What biaxial strain in the (0001) plane gives WC (WC type) the density we are after

The aim here is to find the biaxial strain in the (0001) plane at which WC (WC type) has a density of 15.139 g/cm³, give or take 0.030 g/cm³, using calculations with PBE in VASP. Only certain settings are open to the calculations here, namely -1, -0.5, 0, +0.5 and +1 %.

The opening run is made at 0 % and returns 15.410 g/cm³.

Because stretching a crystal usually lowers its density, a value that is too high points towards +1 %. Running that setting yields 15.159 g/cm³. Close enough to the target of 15.139 g/cm³, that result ends the search.